## Which biaxial strain in the (0001) plane gives RbPb2PBr2 (P-6m2) the wanted volume per atom

Search log for RbPb2PBr2 (P-6m2): which biaxial strain in the (0001) plane gives a volume per atom of 34.419 Å³, with a tolerance of 0.090 Å³? Each point is a PBE calculation in VASP 6.6.1. Only -2, -1, 0, +1 and +2 % are available as settings for the runs.

Starting point 0 % yields 33.502 Å³. Current result is too low, and stretching a crystal usually gives it more volume. That points to +1 %, which comes out at 33.961 Å³. Drawing a straight line through the two latest results puts the target at about +2.0 %, so +2 % is used as the nearest available setting. Result: 34.416 Å³. Close enough to 34.419 Å³. Done after three runs.